Target: a mean nearest-neighbour distance of 2.4251 Å for Al2CoRu (P2_1), with a tolerance of 0.0020 Å. We vary the biaxial strain in the (100) plane and calculate each case with PET-OMAD-S in UPET. The available runs are at -1.5, 0, +1.5 and +3 % only.

At -1.5 % the result is 2.3949 Å.
The current value is too low, and stretching a crystal usually moves its atoms apart. So the next run uses +1.5 %. The result is 2.4201 Å.
Good direction, not there yet. Going further to +3 % gives 2.4255 Å.
The search ends at +3 % with 2.4255 Å, after three runs.
Between the runs, a setting of about +2.89 % would hit 2.4251 Å exactly.

The following table puts the runs described above side by side, in the sequence they were made.

| strain (%) | mean nearest-neighbour distance (Å) |
|---|---|
| -1.5 | 2.3949 |
| 1.5 | 2.4201 |
| 3 | 2.4255 |